Screening crystals of three elements for a crystal with a given effective hole mass

Target: an effective hole mass of 1.24 mₑ, with a tolerance of 0.07 mₑ. Candidates: 13 crystals of three elements. Each is calculated in turn with TASK in GPAW 26.7.0. The crystal structures had been relaxed with r2SCAN before these calculations. From earlier calculations, the band gap of each candidate is already known:

| candidate | structure | band gap (eV) |
|---|---|---|
| AlSbAs2 | P3m1 | 0.33 |
| GeSnC2 | Cm | 2.55 |
| ScInN2 | P-4m2 | 2.16 |
| In2BN3 | P6_3mc | 1.07 |
| TiSiO4 | P2_1/c | 2.34 |
| MgHgO2 | R-3m | 2.85 |
| SnSiO4 | P2_1/c | 3.90 |
| B3AsP2 | P3m1 | 1.37 |
| NaMnBi | P4/nmm | 1.45 |
| B3Sb2As | P3m1 | 1.05 |
| HfGeO4 | Cmmm | 2.98 |
| Sc2BN3 | P6_3mc | 2.83 |
| CaCo2Se4 | spinel | 1.17 |

Earlier results for crystals of three elements point to a trend. A larger band gap mostly comes with a larger effective hole mass, so we pick candidates accordingly. First up is MgHgO2, which gives 1.35 mₑ. The value is above the target. A smaller band gap is therefore sought, and Sc2BN3 (2.83 eV) is calculated next, giving 3.44 mₑ. The result for Sc2BN3 moved away from the target, against the rule of thumb, so the band gap is not all that counts. The search goes on. With the value above the target, AlSbAs2 is chosen for its smaller band gap of 0.33 eV. Its result is 0.26 mₑ. Drawing a straight line through the two latest results gives a band gap of about 1.10 eV. We take In2BN3, at 1.07 eV the closest of those left, and get 0.32 mₑ. Because the result is too low, ScInN2 is calculated next. Its band gap of 2.16 eV is larger, and it yields 1.20 mₑ. This is the crystal we were looking for, so the search ends here.